To find the biaxial strain in the (10-10) plane that gives CdAg2Sn (P3m1) a density of 8.599 g/cm³ (within 0.002 g/cm³), I ran VASP 6.6.1 with PBE at several settings. Keep in mind that the settings are limited to -1.5, 0, +1.5 and +3 %.

At 0 %, the result was 8.604 g/cm³.
We are too high at this point. It is known that stretching a crystal usually lowers its density. That points to +3 %, which gives 8.490 g/cm³.
0 % and +3 % give results on either side of the target. So I went to +1.5 % in between, which gave 8.599 g/cm³.
This lies within the tolerance of the target. The search took three runs.